Calculations with TASK in GPAW 26.7.0 are used to find, among 15 crystals of four elements, one whose effective electron mass is 0.177 mₑ within 0.020 mₑ. Candidates are taken one at a time. Before these calculations, the crystal structures were relaxed with PBEsol.

The following table lists the band gap of the candidates, drawn from calculations carried out earlier.

```
candidate   structure  band gap (eV)
Ga2AgAuS4      P222_1           1.54
Mg2HfSiAs4        I-4           1.84
Cd2HgTe2Se      I-4m2           1.05
KLiCdTe2        I-4m2           2.81
BaSn2PbO6        Imm2           2.62
AlGaCu2O4        Pnnm           2.26
Zr2HfSnO8       I-42m           5.21
NaCNO             R3m           7.37
Mg2HgTe2Se      I-4m2           2.01
Cd2Hg2SeS3       P3m1           0.90
Sr3ZrTi2O9      P-3m1           3.14
MgZnCd2Te4         Cm           2.44
CdHg2Te2S        Imm2           0.48
Sr2ZrPbO6       Fm-3m           3.61
SrCdAsBr         Pmm2           0.80
```

Previous work on crystals of four elements shows that a larger band gap usually goes with a larger effective electron mass. Within crystals of four elements, this serves as a guide when choosing which candidate to calculate.

The first calculation, for Cd2Hg2SeS3, yields 0.118 mₑ. That falls short, so the next candidate is Ga2AgAuS4, with a larger band gap of 1.54 eV. The calculation gives 0.186 mₑ. The crystal sought has therefore been found, after two runs.